Here the strain along [100] under uniaxial stress is varied until the calculated volume per atom of Ge8TeSe5S2 (Pm) lies within 0.02 Å³ of 23.58 Å³. All runs use rev-vdW-DF2 in VASP 6.6.1. Calculations are limited to a fixed set of settings, namely -2, -1, 0, +1 and +2 %.

A first calculation at -1 % yields 23.50 Å³.
It is known that stretching a crystal usually gives it more volume. With the value so far too low, the workflow continues on the side this indicates and calculates +1 %, which yields 23.67 Å³.
The linear estimate from the last two runs is about -0.1 %. Taking the nearest available setting, 0 %, the calculation gives 23.59 Å³.
The result is within the tolerance, so the workflow accepts it and stops the search.

The table below lists every run described above, in the order in which it was made.

| strain (%) | volume per atom (Å³) |
|---|---|
| -1 | 23.50 |
| 1 | 23.67 |
| 0 | 23.59 |